## Using the share of Lu replaced by Sc to bring the mean nearest-neighbour distance of LuOs2 (P6_3/mmc) to a wanted value

For LuOs2 (P6_3/mmc), we look for the share of Lu replaced by Sc at which the mean nearest-neighbour distance comes to 2.7160 Å, allowing a deviation of 0.0020 Å. Each run uses PET-OMat-S in UPET. Calculations are available only at the following settings: 0, 25, 50, 75 and 100 %.

To start, we try 25 %, which gives 2.7453 Å. One run cannot show whether to increase or decrease the setting, and the value is too high. At 0 % we obtain 2.7569 Å. The last step took us away from the target. At 75 %, on the other side, the result is 2.7253 Å. Drawing a straight line through the last two points gives an estimate of about 97 %. We run the nearest setting, 100 %, and get 2.7154 Å. So 100 % is the answer, giving 2.7154 Å.